Objective: identify which of 13 crystals that contain calcium has a mean nearest-neighbour distance of 2.57 Å, within 0.05 Å. The mean nearest-neighbour distance is calculated with PBEsol in VASP 6.6.1, one candidate at a time. For guidance, the already known mean atomic mass of the candidates is tabulated below.

| candidate | structure | mean atomic mass (u) |
|---|---|---|
| CaMgSnPBr3 | Pmmm | 64.8 |
| CaZrF6 | Fm-3m | 30.7 |
| CaGaSiH | P3m1 | 34.7 |
| CaCu4Pt | P-6m2 | 81.6 |
| CaPb2Sb2 | P-3m1 | 139.6 |
| SrCaGe | Pnma | 66.8 |
| CaH12Br2O6 | P321 | 14.7 |
| CaMgO2 | Pmn2_1 | 24.1 |
| CaSc2ZrO6 | I-42m | 31.7 |
| CaZrIr4 | F-43m | 150.0 |
| Ca3Y3Sn2 | Pmmm | 78.0 |
| SrCaRuO4 | I4mm | 41.8 |
| SrCa3As2H2 | Fmmm | 45.0 |

Guide for crystals that contain calcium: a higher mean atomic mass mostly means a larger mean nearest-neighbour distance, according to earlier results.

1. SrCaGe is calculated first. Its mean nearest-neighbour distance is 3.10 Å.
2. The last value is too high. Moving to a lower mean atomic mass, the next candidate is CaZrF6, with 30.7 u. It gives 2.04 Å.
3. By a linear estimate from the last two results, the target lies at a mean atomic mass near 48.7 u. SrCa3As2H2, at 45.0 u, is the closest remaining candidate and gives 2.54 Å.

This is the crystal sought, and the search ends.